### Selecting among crystals of space group Cm by volume per atom

The task is to find which of 10 crystals of space group Cm has a volume per atom of 24.9 Å³, within 0.6 Å³. The volume per atom is computed with PBEsol in VASP, one candidate at a time.

The candidates and their known mean atomic mass are listed below.

| candidate | mean atomic mass (u) |
|---|---|
| LiCo2S2O2 | 31.6 |
| Y2AlGa2N5 | 41.4 |
| Y2AlIn3N6 | 52.8 |
| Cd3SeS2 | 80.1 |
| Al2In2As3P | 67.4 |
| Ga5BP3N3 | 41.2 |
| Cu6SeS5 | 51.7 |
| Fe2CoPdB2 | 49.8 |
| Al4In2As5P | 61.9 |
| In4SbAsP2 | 89.7 |

For crystals of space group Cm, previous results indicate that the volume per atom mostly rises with the mean atomic mass: a higher mean atomic mass tends to mean a larger volume per atom. The choice of candidate follows this trend. First up is Cd3SeS2, with a calculated volume per atom of 25.9 Å³. Too high. We move to a crystal with a lower mean atomic mass, namely Al2In2As3P (67.4 u), which gives 24.7 Å³. This crystal meets the target of 24.9 Å³ within the tolerance, so it is the one we were looking for, found after two runs.